## Adjusting the strain along [110] under uniaxial stress to set the minimum direct gap of LaTeCl (P4/nmm)

To find the strain along [110] under uniaxial stress for which the minimum direct gap of LaTeCl (P4/nmm) equals 0.543 eV within 0.005 eV, we run a series of AM05 calculations in Quantum ESPRESSO. All calculations start from structures that had already been relaxed with r2SCAN. The choice is restricted to the settings -3.6, -2.4, -1.2 and 0 %, since runs are possible at these values only.

At 0 %, the starting point, the result is 0.567 eV. With the first run already at an end of the range and its value too high, there was just one direction left to go. Moving that way to −2.4 % gave 0.499 eV. A linear estimate from the last two results puts the target near −0.8 %. We therefore run at −1.2 %, the closest available setting, and obtain 0.541 eV. This is close enough to the target of 0.543 eV, within the tolerance, and the search ends after three runs.